The thickness of a film with (11-20) faces is sought at which the surface energy of TaN (WC type) comes to 2.71 J/m², to within 0.01 J/m². Runs use SevenNet-l3i5 with SevenNet 0.13.0. Calculations are available only at 5.9, 7.3, 8.8 and 10.2 Å.

The first run, at 10.2 Å, gives 2.52 J/m². Because the first run, at the end of the range, gave too low a value, all remaining candidates lie on one side. The next is 7.3 Å, with a result of 2.57 J/m². The change was in the right direction but too small. A run further on, at 5.9 Å, gives 2.71 J/m². The result lies within the tolerance, and the search stops here.